This section seeks the biaxial strain in the (0001) plane at which WMoSe2S2 (P-6m2) attains a minimum direct gap of 1.153 eV, to within 0.010 eV, using PBE+D3(BJ) as implemented in VASP. Calculations are available only at -1, -0.5, 0, +0.5 and +1 %, so the answer can be given only in terms of these settings.

The first setting tried is -0.5 %, which gives 1.254 eV. This value is above the target, and to find out which way to proceed a second run is made at 0 %, which gives 1.181 eV. Continuing in the same direction, since the last step did not go far enough, the next run at +0.5 % gives 1.112 eV. Since the target of 1.153 eV falls between the results at 0 % and +0.5 %, two adjacent settings, and neither is within the tolerance, the search concludes without a match. The nearer of the two is 0 %, which gave 1.181 eV, and a linear interpolation suggests that the target would be reached near +0.20 %.